At which shear strain between [010] and [001] does the minimum direct gap of Si2GeN4 (Imma) come to 1.932 eV, give or take 0.004 eV? We answer this with rev-vdW-DF2 runs in CP2K. All geometries had been relaxed with PBEsol before this step. The available settings are limited to 0, +1.12, +2.25 and +3.38 %, and the answer must be sought among these.

First run at 0 %: 1.940 eV. Since the first run already used an extreme setting and its value was too high, the search can only move one way. +1.12 % is next and gives 1.929 eV. This falls within the tolerance of the target, and the search ends after two runs. If we interpolate between the runs, the exact value of 1.932 eV falls at about +0.81 %.